# Matching a target ionisation energy within sheets that contain bismuth

Our aim is a crystal with an ionisation energy of 5.986 eV, within 0.050 eV, among 10 sheets that contain bismuth. We calculate candidates one after the other with r2SCAN+D3(BJ) in GPAW.

For each candidate, the band gap is already known from earlier calculations:

| candidate | form | band gap (eV) |
|---|---|---|
| Bi2S2O | 2 layers | 0.9 |
| SrBiS2F | single layer | 1.1 |
| BiSb3Te6 | 2 layers | 0.7 |
| Bi2S3 | turned 180°, S over Bi | 1.1 |
| BiIO | 3 layers | 1.9 |
| BiSb3Te3Se3 | single layer | 0.8 |
| BiSbTeSe2 | single layer | 1.1 |
| BiSbI6 | 3 layers | 2.3 |
| Bi2TeSe2 | parallel, Se over Se | 1.3 |
| Bi2Se3 | single layer | 1.2 |

The search relies on earlier results for sheets that contain bismuth, in which a larger band gap mostly comes with a higher ionisation energy.

The first candidate is BiSbTeSe2, and its ionisation energy comes out at 5.771 eV. Too low. We therefore turn to Bi2TeSe2, whose band gap is larger at 1.3 eV, and obtain 5.957 eV. Bi2TeSe2 meets the target with 5.957 eV, after two runs.